**TiWO4 (Cmmm): finding the biaxial strain in the (001) plane that gives the wanted in-plane stress**

The in-plane stress of TiWO4 (Cmmm) should come to -5.807 GPa (tolerance 0.600 GPa). The biaxial strain in the (001) plane is varied, and each setting is calculated with PBE in VASP. Runs can be done only at -1.5, -0.75, +0.75 and +1.5 %.

Beginning with +0.75 %, the value comes out at 2.985 GPa. Current value too high. As more stretching needs more tensile stress, -0.75 % is the setting to try now. It gives -3.027 GPa. Straight-line estimate: -1.44 %. The run at -1.5 %, nearest to it, yields -6.051 GPa. Target reached, and the search ends after three runs.